### Setting the biaxial strain in the (0001) plane to reach a chosen bulk modulus in InBSbP (R3m)

At which biaxial strain in the (0001) plane does the bulk modulus of InBSbP (R3m) come to 62 GPa? We accept results within 1 GPa. The calculations use PBEsol in Quantum ESPRESSO. Only the following settings are possible for the runs: -1.5, 0, +1.5 and +3 %.

The first result, at 0 %, is 77 GPa. The value is too high. With only one run, we do not know which direction helps. We try -1.5 % next and get 85 GPa. A linear estimate from the last two runs gives about +2.8 %. The closest setting we have is +3 %. The run there gives 62 GPa. This result is within the tolerance. The search took three runs in total.